Goal: among 10 crystals that contain palladium, find one whose Debye temperature is 485.0 K, allowing 10.0 K either way. We run MACE-MPA-0 in MACE 0.3.16 for one candidate at a time. Here is the mean nearest-neighbour distance of each candidate, taken from earlier calculations.

```
candidate          mean nearest-neighbour distance (Å)
MnFePd5Pt (Pmmm)                                 2.750
MgGa6Pd (P4/mmm)                                 2.626
NiCu4PdSn2 (Pmm2)                                2.647
Ni12Pd2Pt (C2/m)                                 2.492
PdPt3Te3Se5 (R3)                                 2.626
NiPdRu2Si4 (Pm)                                  2.399
Co11Pd3 (P3m1)                                   2.474
NiPd2PtSi4 (P4mm)                                2.421
CoNi2Pd (R3m)                                    2.510
Mn2PdPt (Pmmm)                                   2.708
```

Among crystals that contain palladium, a larger mean nearest-neighbour distance has mostly gone together with a lower Debye temperature in earlier results, which helps guide the choice here. First up is Mn2PdPt, with a Debye temperature of 287.2 K. That is too low, so we pick a crystal with a smaller mean nearest-neighbour distance next: Ni12Pd2Pt, whose mean nearest-neighbour distance is 2.492 Å. It gives 426.6 K. A linear estimate based on the last two results lands at a mean nearest-neighbour distance of about 2.402 Å. The nearest remaining candidate, NiPdRu2Si4 (2.399 Å), gives 480.4 K. The result falls inside the tolerance, so this crystal is the one we were after.